**Mean nearest-neighbour distance of WS2 (P6_3/mmc) as a function of biaxial strain in the (0001) plane**

For WS2 (P6_3/mmc), we look for the biaxial strain in the (0001) plane at which the mean nearest-neighbour distance equals 2.424 Å within a tolerance of 0.001 Å. The answer is found by running PBE+D3(BJ) calculations in GPAW at several settings. Calculations in this data set can be run only at 0, +1.2, +2.4 and +3.6 %, and no intermediate settings are available.

The first run, at 0 %, gives 2.408 Å.

The result up to here was too low. Given that stretching a crystal usually moves its atoms apart, the appropriate next setting was +1.2 %, and it gave 2.415 Å.

A linear estimate from the last two runs places the target near +2.7 %, so the next run is made at the nearest available setting, +2.4 %. It yields 2.424 Å.

This is within the tolerance of the target, so the search ended here after three runs.